The pressure is adjusted until the mean nearest-neighbour distance of ReMoS4 (P-6m2) lies within 0.001 Å of 2.388 Å. Each run uses PBE+D3(BJ) as implemented in VASP 6.6.1. Only the settings 0, 2, 4 and 8 GPa are accessible in the calculations.

The search begins at 0 GPa, which gives 2.398 Å.

It is known that pressure usually brings the atoms closer together. With the current value too high, this fixes the side on which the next setting lies. The run at 2 GPa gave 2.393 Å.

The last two runs suggest, by a linear estimate, a setting of about 4.0 GPa. The closest available one is 4 GPa. It gives 2.388 Å.

This value is within the tolerance. The search ends after three runs.